For MgSnO3 (R-3), we seek the thickness of a film with (0001) faces at which the electron affinity equals 3.247 eV within 0.040 eV, using PBEsol calculations in GPAW. For reference, the available settings are 4.7, 9.4, 14.1 and 18.8 Å, and no others.

The first run, at 9.4 Å, gives 3.103 eV.

Since the result is too low and the direction is not yet known, the next run is at 18.8 Å. It yields 3.321 eV.

Since the runs at 9.4 Å and 18.8 Å bracket the target, we try 14.1 Å, which lies between them. The result is 3.230 eV.

That is close enough to the target of 3.247 eV, and the search stops here.

Each run mentioned above is listed here, from first to last.

| thickness (Å) | electron affinity (eV) |
|---|---|
| 9.4 | 3.103 |
| 18.8 | 3.321 |
| 14.1 | 3.230 |